Among 12 crystals of three elements, I looked for one with a formation energy of -0.81 eV/atom within 0.08 eV/atom, calculating the formation energy with revPBE+D3(BJ) in VASP 6.6.1 for one candidate at a time.

The following table lists the mean atomic mass, already known for every candidate.

| candidate | structure | mean atomic mass (u) |
|---|---|---|
| MgZnO2 | Pmn2_1 | 30.42 |
| SrMg2F6 | P-3m1 | 27.80 |
| SiGe3O8 | P3m1 | 31.16 |
| Ge3Sn3N8 | R3 | 49.01 |
| MgZn5O6 | P3m1 | 37.27 |
| SiGeO4 | P6_3mc | 27.45 |
| Al2SbAs | R3m | 62.66 |
| Al3Sb2As | Imm2 | 66.56 |
| BaCa3O | Pm-3m | 54.71 |
| In2SbAs | R3m | 106.58 |
| Ga2TeSe | R3m | 86.50 |
| CaZn5O6 | P3m1 | 38.58 |

For crystals of three elements, previous results indicate that the formation energy is mostly higher when the mean atomic mass is higher. This guided my selection. I began with SiGeO4 and found a formation energy of -1.96 eV/atom. That is too low. Moving to a higher mean atomic mass, I calculated BaCa3O, whose mean atomic mass is 54.71 u, and found -0.84 eV/atom. The crystal thus meets the criterion, and the search was complete after two runs.